**Exercise: setting the volume per atom of Zn2Sn2SbAs3 (C2) by changing the share of As replaced by P**

At which share of As replaced by P does the volume per atom of Zn2Sn2SbAs3 (C2) reach 25.2 Å³, within 0.1 Å³? We answer this with SevenNet-0 calculations in SevenNet 0.13.0. The available runs cover 0, 33.3, 66.7, 83.3 and 100 %, and no other settings.

Starting at 83.3 %, we obtain 25.5 Å³. We are above the target. To find out which direction helps, we run at 66.7 % as well, which gives 25.9 Å³. Fitting a straight line through the last two runs gives about 96 % for the target. The next run is therefore at 100 %, the nearest available setting, and gives 25.2 Å³. This is within the tolerance, so the search ends here.

All runs so far are summarised below, listed in the order in which they were made.

| share replaced (%) | volume per atom (Å³) |
|---|---|
| 83.3 | 25.5 |
| 66.7 | 25.9 |
| 100 | 25.2 |